The share of In replaced by Ga is adjusted until the mean nearest-neighbour distance of In4Te2SeS (single layer) lies within 0.003 Å of 2.509 Å. Each run uses r2SCAN as implemented in the unnamed code. The calculations are available only at the following settings: 0, 25, 50, 75 and 100 %.

At 0 %, the result is 2.661 Å.

The first run was made at an extreme setting. Its result was too high. This left only the settings on one side as candidates. The next choice was 50 %, which gave 2.519 Å.

The direction was correct, but the step was too short. At 100 %, the result is 2.464 Å.

Since the results at 50 % and 100 % bracket the target, 75 % is chosen next. It yields 2.504 Å.

The settings 50 % and 75 % are adjacent in the available range. The target, 2.509 Å, falls between their results. Neither result is within the tolerance, so no setting meets the target. The nearest result comes from 75 % and is 2.504 Å. Linear interpolation between the two places the target at about 67 %.